The question here is at which share of Cl replaced by Br the lattice parameter a of NaCl (rock salt) reaches 5.5450 Å, within 0.0200 Å. Calculations with PBEsol+D3(BJ) in SIESTA answer it. One thing to be aware of is that the setting cannot be varied freely. Runs are possible at 0, 25, 50, 75 and 100 % and at no other values.

At 25 %, the starting point, the result is 5.5968 Å. This is above the target. With only one point it is not clear in which direction to move, so I tried 50 % next, which gives 5.6756 Å. A straight line through the last two runs reaches the target at about 9 %. The nearest setting available is 0 %, which gives 5.5129 Å. Between 0 % and 25 % there is no setting left to try, and neither result is within the tolerance of the target. The target, 5.5450 Å, lies between them. The nearest result is that of 0 %, 5.5129 Å, and a linear interpolation puts the crossing at about 10 %.

For reference, here is every run in the order it was done.

| share replaced (%) | a (Å) |
|---|---|
| 25 | 5.5968 |
| 50 | 5.6756 |
| 0 | 5.5129 |